Matching a target surface energy within films with (10-11) faces

We search 8 films with (10-11) faces for one with a surface energy of 0.423 J/m², within 0.080 J/m², and calculate the surface energy with PET-OMAD-S in UPET for one candidate at a time.

The table shows the mean nearest-neighbour distance of every candidate, taken from earlier calculations.

| candidate | crystal structure | film | mean nearest-neighbour distance (Å) |
|---|---|---|---|
| AlCoO3(10-11) | R-3 | 7.9 Å | 1.808 |
| HfCu2P2(10-11) | P-3m1 | 8.6 Å | 2.320 |
| In4Te3(10-11) | R-3m | 7.4 Å | 2.958 |
| CdIr4(10-11) | R-3m | 4.7 Å | 2.557 |
| InAuSn(10-11) | R-3m | 8.0 Å | 2.737 |
| SiC4(10-11) | R-3m | 9.5 Å | 1.577 |
| Ga3Ge2(10-11) | R-3m | 10.5 Å | 2.637 |
| Li2SnN2(10-11) | P-3m1 | 5.1 Å | 2.109 |

The choice follows a trend from earlier results for films with (10-11) faces: where the mean nearest-neighbour distance is larger, the surface energy is mostly lower.

We start with SiC4(10-11), which gives 2.352 J/m².

The result is too high, so we move to a crystal with a larger mean nearest-neighbour distance: Ga3Ge2(10-11), with 2.637 Å. It gives 0.427 J/m².

This crystal meets the criterion, and the search closes.